**Finding the strain along the line at right angles to a shortest lattice vector under uniaxial stress that gives Fe2TeS (single layer) a chosen film height**

For Fe2TeS (single layer), the question is which strain along the line at right angles to a shortest lattice vector under uniaxial stress brings the film height to 3.406 Å within 0.007 Å. Calculations with MACE-MPA-0 in MACE 0.3.16 were used to find out. For this part of the report, the only settings that could be modelled were 0, +1.2, +2.4 and +4.8 %.

Starting at +4.8 % gives a value of 3.335 Å. The first run used the setting at one end of the available range, and the value it gave was too low. This meant that only the settings on one side of it were left to try, so the next run used +1.2 %, which gave 3.445 Å. A straight line through the last two runs reaches the target at about +2.5 %. The nearest available setting is +2.4 %, which gives 3.405 Å. As this falls within the tolerance, no further runs were needed.